The goal is a band gap of 3.244 eV for BN (Fmm2), within 0.010 eV. We change the biaxial strain in the (010) plane and calculate the band gap with PBEsol, using GPAW 26.7.0. The crystal structures were relaxed beforehand with another method, rev-vdW-DF2. The available settings are -2.4, -1.2, 0, +1.2 and +2.4 %. No other values can be used.

At 0 %, the first run gives 3.305 eV. The result is above the target. To find the direction, we run at +2.4 %. This gives 3.170 eV. From the last two runs, a straight line points to about +1.1 %. We use +1.2 %, the nearest available setting. The result is 3.238 eV. The result is within the tolerance. The search is done.